**Which biaxial strain in the (001) plane gives BiSb3Te2Se4 (Pm) the mean nearest-neighbour distance we want?**

I want the mean nearest-neighbour distance of BiSb3Te2Se4 (Pm) to come to 2.8465 Å, within 0.0020 Å, and I search for the biaxial strain in the (001) plane that achieves this with MACE-MPA-0+D3(BJ) calculations in MACE 0.3.16. Runs are available at -3, -1.5, 0, +1.5 and +3 % and at no other setting.

I begin with 0 %, which yields 2.8687 Å. With the value too high, I look at what we know: stretching a crystal usually moves its atoms apart. This points me to -3 %, and that run gives 2.8466 Å. The result lies within the tolerance, so I am done after two runs.